Calculations with PBEsol (Quantum ESPRESSO 7.5) were used to establish which pressure brings the volume per atom of AlSb (zinc blende) to 27.33 Å³, with a tolerance of 0.10 Å³. Runs are restricted to 0, 2, 4 and 6 GPa.

At 0 GPa, the initial value is 29.15 Å³. It is known that pressure lowers the volume per atom. With the current value too high, 2 GPa is chosen next and yields 28.17 Å³. A straight line through the last two runs reaches the target at about 3.7 GPa. The nearest available setting is 4 GPa, which gives 27.33 Å³. That is close enough to 27.33 Å³, and the search concludes after three runs.